# Finding the share of As replaced by N that gives Al2Ga3InAs6 (P31m) a target Young's modulus

Here I determine, with PET-MAD-S 1.6 calculations in UPET, the share of As replaced by N at which Al2Ga3InAs6 (P31m) has a Young's modulus of 125 GPa within 7 GPa. My calculations cover 33.3, 66.7, 83.3 and 100 % and nothing else.

The run at 100 % comes first and gives 268 GPa. At the extreme setting used first, the computed value is too high. The remaining settings lie on a single side, and 66.7 % is taken next. It gives 181 GPa. From a straight line through the last two points, the target should lie at about 45 %. The closest setting I can use is 33.3 %, and it gives 127 GPa. It meets the target of 125 GPa within the tolerance, so I made no further runs.